## Selecting from crystals of space group I-43d by band gap

Among 8 crystals of space group I-43d, one with a band gap of 4.0 eV (tolerance 0.1 eV) is sought. Each candidate is calculated separately, PBEsol in the unnamed plane-wave code.

Each candidate's mean atomic mass is known in advance, as follows:

```
candidate  mean atomic mass (u)
La3Au3As4                130.73
La3Pd3As4                103.57
Ge3N4                     39.13
Zr3Ni3Sb4                 93.68
Si3N4                     20.04
Sn3N4                     58.88
Zr3N4                     47.10
La3Pt3As4                130.17
```

The choice of candidates follows a trend seen earlier for crystals of space group I-43d. Those with a higher mean atomic mass mostly have a smaller band gap.

1. Sn3N4 is calculated first and gives 0.3 eV.
2. To bring the value up, Si3N4 is chosen for its lower mean atomic mass (20.04 u). Result: 4.0 eV.

This crystal meets the target within the tolerance. The search stops here.